## Searching crystals of space group C2/m for a target band gap

Which of 15 crystals of space group C2/m has a band gap of 1.20 eV, within 0.20 eV? We calculate the band gap one candidate at a time with HSE06 in the unnamed plane-wave code. Before these calculations, all structures had been relaxed with r2SCAN.

Below, each candidate is listed with its mean atomic mass, which we already know.

| candidate | mean atomic mass (u) |
|---|---|
| Ga2O3 | 37.5 |
| Sc4In3N7 | 44.5 |
| Zn6Te5Se | 92.4 |
| CdSn5Se6 | 98.3 |
| TaZn2N3 | 59.0 |
| Si4Ge | 37.0 |
| MgSn2Pb3Te6 | 137.4 |
| NbGaO4 | 37.8 |
| ZnSn2Pb3Te6 | 140.8 |
| SiGeSn | 73.1 |
| Y2ScCu3O6 | 42.5 |
| Sr2NiTeO6 | 45.8 |
| Mg6Te5Se | 71.9 |
| Ba6NO3F2 | 77.0 |
| Si4Sn | 46.2 |

We let earlier results for crystals of space group C2/m guide the choice. In those, the ones with a higher mean atomic mass mostly have a smaller band gap. First up is Sc4In3N7. Its band gap is 1.97 eV. That is too high, so the next candidate should have a higher mean atomic mass: TaZn2N3, with 59.0 u. It gives 2.08 eV. Against expectation, TaZn2N3 ends up further from the target. The mean atomic mass is only part of the picture, and the search continues. We need to come down, so we try a higher mean atomic mass: Ba6NO3F2 at 77.0 u, which gives 0.00 eV. From a straight line through the last two points, the target should sit at a mean atomic mass of about 66.6 u. Mg6Te5Se, at 71.9 u, is the closest one left and gives 1.17 eV. With this result within the tolerance, we have found our crystal after four runs in total.